The effective hole mass across crystals that contain aluminium: locating a target value

Objective: one of 10 crystals that contain aluminium with an effective hole mass of 1.1 mₑ, to within 0.1 mₑ. Method: PBE in VASP, one candidate per run.

For each candidate, the band gap is available from earlier calculations and is given in the table below.

| candidate | band gap (eV) |
|---|---|
| YAlO3 (C2/m) | 3.975 |
| Al4Sb3As (P-4m2) | 0.872 |
| Al3Ga3AsP5 (P1) | 1.526 |
| AlGa4P5 (Cm) | 1.660 |
| La2LuAlO6 (Cm) | 3.204 |
| YAl2N3 (Immm) | 1.382 |
| LaAl2SbO6 (R32) | 1.758 |
| Al10GaBN12 (P1) | 3.652 |
| Al6Ga2P7N (Cm) | 0.598 |
| Al7Sb5As2 (R3m) | 0.337 |

Among crystals that contain aluminium, previous calculations indicate that those with a larger band gap mostly have a larger effective hole mass, which is used to select the next candidate. The first calculation, for Al4Sb3As, yields 0.2 mₑ. The value falls short of the target. AlGa4P5, whose band gap is larger at 1.660 eV, is calculated next. It gives 0.2 mₑ. The last value lies below the target. Moving to a larger band gap, La2LuAlO6 (3.204 eV) is calculated, and 2.0 mₑ is obtained. This is above the target, so the next candidate has a smaller band gap: LaAl2SbO6, with a band gap of 1.758 eV. It gives 1.1 mₑ. This crystal meets the criterion. The search ends after four runs.